## Exercise: finding a target band gap among crystals of space group Fd-3m

In this exercise, the band gap of 14 crystals of space group Fd-3m is calculated one candidate at a time, using HSE06@PBE in GPAW, until one comes within 0.2 eV of 3.1 eV. The geometries come from an earlier relaxation with PBEsol. For every candidate, the mean atomic mass is already known and is given in the following table.

| candidate | mean atomic mass (u) |
|---|---|
| Y2Hf2O7 | 58.80 |
| La2Zr2O7 | 52.02 |
| CaMgS2 | 32.13 |
| Sn2Bi2O7 | 69.76 |
| SnSe2 | 92.22 |
| SrCaF4 | 33.95 |
| Cd2Sb2O7 | 52.76 |
| In2Ge2O7 | 44.26 |
| La2Pt2O7 | 70.91 |
| Ta2Cd2O7 | 63.52 |
| Ca2Nb2O7 | 34.36 |
| Tl2BrCl | 131.03 |
| CsAlO2 | 47.97 |
| SnS2 | 60.94 |

For crystals of space group Fd-3m, previous calculations suggest that as the mean atomic mass rises, the band gap tends to fall. We choose the next candidate on that basis. First, Ca2Nb2O7 is calculated, giving a band gap of 3.7 eV. Too high. A higher mean atomic mass should help, so In2Ge2O7 is next, with a mean atomic mass of 44.26 u. It gives 3.0 eV. This is the crystal we were looking for, so the search stops here.